The maximum zone-centre phonon frequency without LO shift of crystals that contain indium and the search for a match

We look among 15 crystals that contain indium for a maximum zone-centre phonon frequency without LO shift of 659.08 cm⁻¹, within 20.00 cm⁻¹. The maximum zone-centre phonon frequency without LO shift is computed for a single candidate at a time, using PET-MAD-S 1.6 in UPET 0.3.1.

The volume per atom of every candidate is already known from earlier calculations. Here they are.

| candidate | volume per atom (Å³) |
|---|---|
| AlIn3SbAs3 (P3m1) | 28.5 |
| Ga2In2Bi3P (Pmm2) | 31.7 |
| Ga2InB2As5 (I-4m2) | 19.8 |
| Y2InN3 (I4/mmm) | 14.1 |
| Al2In4SbP5 (Cm) | 25.2 |
| In2GeTe4 (R-3m) | 29.8 |
| ZrIn2F6 (C2/m) | 19.4 |
| InAuPd2Sn (P3m1) | 19.4 |
| In6AsP5 (C222) | 26.2 |
| AlInB2As4 (R3m) | 19.3 |
| In7Sb2As4P (R3m) | 29.8 |
| Ga2In2Sb3As (Pmm2) | 30.2 |
| YSc2In2N5 (R3m) | 12.4 |
| GaIn5SbP5 (P3m1) | 26.1 |
| Sc2InBN4 (P2/m) | 12.9 |

Earlier results give a useful hint, at least for crystals that contain indium. The volumes per atom and maximum zone-centre phonon frequencies without LO shift mostly move in opposite directions. So a candidate with a larger volume per atom likely has a lower maximum zone-centre phonon frequency without LO shift. First up is Ga2In2Sb3As, with a maximum zone-centre phonon frequency without LO shift of 221.12 cm⁻¹. That falls short. Next is Ga2InB2As5, whose volume per atom is smaller at 19.8 Å³. The calculation yields 588.69 cm⁻¹. Fitting a straight line to the last two results gives a volume per atom of about 17.8 Å³. So AlInB2As4 is next, at 19.3 Å³. Its result is 654.51 cm⁻¹. That is close enough to 659.08 cm⁻¹. The search among the crystals ends here.